At which thickness of a film with (110) faces does AlAs (zinc blende) have a band gap of 1.51 eV, within 0.03 eV? The calculations below, done with HSE06@PBE in GPAW, answer this. Before these calculations, the structures were relaxed with PBE, a different method. Runs are possible only at 6.1, 10.1, 14.2 and 18.2 Å.

The first run, at 18.2 Å, gives 1.62 eV.

With the first run at the limit of the range giving a value that was too high, every remaining setting lies on one side of it. Next in line was 14.2 Å, which gave 1.52 eV. That is close enough to 1.51 eV, so no further runs are needed.